Among 11 crystals that contain arsenic, we look for one with a mean nearest-neighbour distance of 2.0717 Å, within 0.0300 Å. Each candidate is calculated in turn, using PBEsol in the unnamed code.

The candidates and their known mean atomic masses are as follows.

```
candidate            mean atomic mass (u)
Sn6As3P (R-3m)                      96.80
Ga2InAsP2 (Imm2)                    65.19
Y2AsTe (R-3m)                       95.08
Ga3InSbAs3 (Cm)                     83.81
Sc3B5As7P (Pm)                      46.52
Sr3LiAsO6 (R-3c)                    40.07
Al7Sb2As4P (R3m)                    54.50
Ga3AlAs4 (Amm2)                     66.98
Al4In2BiAs4P (P3m1)                 73.10
Ga3InAs4 (Cm)                       77.96
AlGa5As2P4 (Cm)                     54.11
```

Earlier results for crystals that contain arsenic show that those with a higher mean atomic mass mostly have a larger mean nearest-neighbour distance. This guides the choice of the next candidate.

For the first candidate, Y2AsTe, the calculation gives 2.9007 Å. Too high. The next candidate, Sr3LiAsO6, has a lower mean atomic mass (40.07 u) and gives 2.0661 Å. This is the crystal we were looking for, and the search ends here.